**Search among point defects in crystals that contain oxygen for a given defect formation energy**

Problem: which of 10 point defects in crystals that contain oxygen has a defect formation energy of 3.29 eV, within 0.40 eV? The defect formation energy is calculated with PET-OMat-S in UPET 0.3.1, one candidate at a time.

From earlier calculations, the outward shift of the neighbours of every candidate is known. The values are:

| candidate | crystal structure | defect | mean outward shift of neighbours (Å) |
|---|---|---|---|
| MgO | rock salt | O vacancy, cell of 53 atoms | 0.001 |
| GaInCdO4 | Imma | In vacancy, cell of 27 atoms | 0.157 |
| MgCu2O4 | I4_1/a | Cu-on-Mg antisite, cell of 28 atoms | -0.014 |
| MgSiO3 | R3c | Mg vacancy, cell of 39 atoms | 0.078 |
| IrO2 | rutile | O vacancy, cell of 23 atoms | -0.128 |
| Sr2TaAlO6 | Fm-3m | Sr vacancy, cell of 39 atoms | 0.065 |
| HfTiO4 | C2/m | Hf-on-Ti antisite, cell of 36 atoms | 0.075 |
| ZrSiO4 | I4_1/amd | Si vacancy, cell of 35 atoms | 0.084 |
| NaTi2BiO6 | R3 | Bi-on-Na antisite, cell of 40 atoms | -0.066 |
| TiIr2RuO8 | Pmmm | Ru-on-Ir antisite (site 2 of 2), cell of 24 atoms | -0.011 |

The choice is guided by earlier results for point defects in crystals that contain oxygen: in these, a larger outward shift of the neighbours mostly comes with a higher defect formation energy. The Cu-on-Mg antisite in MgCu2O4 is calculated first and gives 4.90 eV. Since the value exceeds the target, we move to a smaller outward shift of the neighbours and take the Bi-on-Na antisite in NaTi2BiO6, whose outward shift of the neighbours is -0.066 Å. The result is 3.26 eV. The tolerance is met, and the search ends with this crystal.